### Searching among films that contain oxygen for a target electron affinity

The search covers 11 films that contain oxygen, looking for an electron affinity of 5.046 eV within 0.070 eV. I calculated the electron affinity for one candidate at a time, with LDA in GPAW.

The table below lists the band gap for each candidate, as known from earlier calculations.

```
candidate,crystal structure,film,band gap (eV)
ZrHfO4(001),P2_1/c,10.7 Å,3.5
Si6PN5O3(110),–,"14 Å, P at the surface",1.9
ZnSnO3(001),C2/m,17.4 Å,1.4
MgZn2CdO4(11-20),P3m1,4.9 Å,1.6
Ta2O5(010),Cmmm,19.3 Å,0.9
Ga2O3(0001),R-3c,6.7 Å,3.1
Si2N2O(010),Cmc2_1,8.2 Å,3.0
MgSiO3(001),Pnma,9.5 Å,3.6
Mg3Zn2O5(100),C2/m,17.1 Å,0.1
ZrSiO4(110),I4_1/amd,9.3 Å,4.4
AlGaO3(100),C2/m,11.5 Å,3.2
```

The choice is guided by earlier results for films that contain oxygen: in those, a larger band gap mostly came with a smaller electron affinity. For the first run I took Si2N2O(010), and the result is 3.766 eV. The result is below the target. I therefore moved to a crystal with a smaller band gap, namely Ta2O5(010) (0.9 eV), which gives 5.037 eV. That is close enough to 5.046 eV, so the search stops with this crystal.